**Tuning the film height of In6Se5S (single layer) by biaxial strain in its plane**

The aim was to find the biaxial strain in its plane at which the film height of In6Se5S (single layer) came to 5.424 Å, within 0.010 Å. The runs used LDA in SIESTA 5.4.2. Only a fixed set of settings was available for the simulations: -2.4, -1.2, 0, +1.2 and +2.4 %.

Starting at −2.4 %, the calculation returned 5.467 Å. The first run had used the setting at one end of the range, and its value came out too high. That left only settings on one side, so the next run used 0 %, which gave 5.370 Å.

Fitting a straight line to the last two runs gave an estimate of about −1.3 %. The closest available setting was −1.2 %, and it yielded 5.419 Å. This result fell within the tolerance, so no further runs were needed. In all, the search took three runs.